## Tuning H3C4S2NO (P-1) to a target effective hole mass by way of the pressure

For H3C4S2NO (P-1), the pressure is varied until the effective hole mass is 0.339 mₑ within 0.020 mₑ. Each run is an rVV10 calculation in the unnamed plane-wave code. Calculations are available at 0, 1.5, 3 and 6 GPa and at no other settings.

At 3 GPa the result is 0.481 mₑ. The value is above the target. A single run says nothing about direction, so 6 GPa is tried as well and gives 0.327 mₑ. Close enough to 0.339 mₑ, and the search stops here.